Matching a set volume per atom for TiO2 (P4_2/mnm) by varying the biaxial strain in the (001) plane

At which biaxial strain in the (001) plane does the volume per atom of TiO2 (P4_2/mnm) come to 10.30 Å³, within 0.01 Å³? Calculations with PBEsol, run in the unnamed plane-wave code, are used to find out. Runs can be carried out at -1, -0.5, 0, +0.5 and +1 %, and nowhere in between.

A first run at 0 % yields 10.33 Å³. At this stage the result is too high. It is known that stretching a crystal usually gives it more volume, so the search moved to -0.5 %, which gave 10.26 Å³. No setting meets the tolerance. The target of 10.30 Å³ lies between the results for the neighbouring settings -0.5 % and 0 %, but neither is close enough. The nearer is 0 %, with 10.33 Å³, and a straight line between the two results reaches the target at about -0.21 %.